The task was to find which of 11 crystals that contain zinc has an elastic constant C33 of 213.64 GPa, within 7.00 GPa. The elastic constant C33 was calculated for one candidate at a time with PBEsol in VASP 6.6.1. Values of formation energy for all candidates, taken from previous calculations, were as follows.

| candidate | structure | formation energy (eV/atom) |
|---|---|---|
| KZnSb | P4/nmm | -0.3440 |
| ZnBeCdSe3 | P3m1 | -0.5957 |
| Ti2Zn | P6_3/mmc | -0.1039 |
| ScZn2Al3O8 | R-3m | -2.7694 |
| Zn2CdO3 | I-4m2 | -1.3092 |
| Zn2AgBO4 | I-42m | -1.5272 |
| Ca2ZnP2 | I4/mmm | -0.8333 |
| Zn2BeSeS2 | P3m1 | -0.7722 |
| ZnCdSe2 | P-4m2 | -0.5996 |
| Zn2PI | P3m1 | -0.3230 |
| Zn3Se2S | I-4m2 | -0.7073 |

The choice was guided by earlier results for crystals that contain zinc, among which a higher formation energy mostly went with a lower elastic constant C33. A first calculation for Zn2CdO3 returned 156.43 GPa. With the result too low, the search moved to a lower formation energy: Zn2AgBO4 (-1.5272 eV/atom), which gave 164.83 GPa. Too low. The next candidate, ScZn2Al3O8, had a lower formation energy (-2.7694 eV/atom) and gave 376.97 GPa. Result: no crystal found. The rule used for the search, together with the results obtained, indicated a formation energy between -2.7694 eV/atom and -1.5272 eV/atom. None of the candidates not yet tried lay within those limits. The closest was Zn2AgBO4, at 164.83 GPa. In total, three runs were made.